To determine the biaxial strain in the plane normal to [111] at which BaZrO3 (cubic perovskite) attains a minimum direct gap of 3.07 eV, within 0.02 eV, a series of PBE calculations was carried out in the unnamed plane-wave code. Calculations are available only at 0, +0.5, +1, +2 and +2.5 %, so the search is confined to these settings.

At 0 %, the initial run yields 3.40 eV. With the first run placed at one end of the range of settings and its result too high, the remaining candidates all lay on one side, and the following run, at +0.5 %, gave 3.34 eV.

A linear estimate based on the two most recent runs places the target near +2.75 %, so the next calculation is made at +2.5 %, the closest available setting. It yields 3.06 eV. This is close enough to the target of 3.07 eV, and the search ended after three runs.